We want the pressure at which AlN (wurtzite) has a volume per atom of 10.24 Å³, to within 0.04 Å³, and we find it with MEAM calculations in LAMMPS 22 Jul 2025. The possible settings are 0, 5, 10, 15 and 20 GPa. Runs at other values are not an option.

The search opens at 0 GPa, with a result of 10.44 Å³. With the current value too high, we can use a simple physical fact. Pressure lowers the volume per atom. Following this, the search moves to 5 GPa and obtains 10.23 Å³. This is close enough to the target of 10.24 Å³, and the search stops. Interpolated between the runs, the precise point for 10.24 Å³ lies near 4.76 GPa.